The task is to find, among 11 crystals of space group Amm2, a crystal whose mean nearest-neighbour distance is 2.0775 Å. A deviation of 0.0300 Å is allowed. The calculations use PET-OMat-S in UPET, one crystal after another.

The mean atomic mass of each candidate is already known. It is listed below.

```
candidate      mean atomic mass (u)
KYHf2Se6                      95.88
FeNi2W7                      146.01
TiTaAl4                       56.12
RbBC7                         20.04
Na12CuAgAu2O8                 40.38
Na2Ta2P3Cl3                   60.72
Zr2HfTiN2                     72.80
HfTiSi4                       56.45
Zr3Ru2WSi3                    82.66
Co9Pd                         63.68
Fe4CoNi2Pd                    63.26
```

For crystals of space group Amm2, earlier results link the two properties: a higher mean atomic mass mostly comes with a larger mean nearest-neighbour distance. This tells us which candidate to try.

We start with TiTaAl4. The result is 2.7266 Å. The result lies above the target. So we turn to RbBC7, which has a lower mean atomic mass of 20.04 u. Its value is 1.6252 Å. A linear estimate from the last two results gives a mean atomic mass of about 34.86 u. Among the crystals left, Na12CuAgAu2O8 is nearest, at 40.38 u. There we get 2.1468 Å. After three runs, the search ends without a match for 2.0775 Å. The mean atomic mass we need lies between 20.04 u and 40.38 u. This follows from the results and the rule that guided the search. No untried candidate lies in that window. The closest value we found was 2.1468 Å, for Na12CuAgAu2O8.